**Reaching a set density in KTi2BiO6 (Fm-3m) by adjusting the pressure**

For KTi2BiO6 (Fm-3m), the pressure is varied until the density reaches 6.295 g/cm³ within 0.010 g/cm³. Each run is a PBE+SOC calculation in the unnamed plane-wave code. The data set covers 0, 2, 4, 6 and 8 GPa and no intermediate settings.

The first run, at 0 GPa, gives 6.027 g/cm³. So far the result is too low, and pressure raises the density. This points to 4 GPa as the next setting. It gives 6.163 g/cm³. By a linear estimate from the last two runs, the target lies at about 7.9 GPa. Running at 8 GPa, the nearest available setting, gives 6.289 g/cm³. With the target of 6.295 g/cm³ met within the tolerance, the search ends.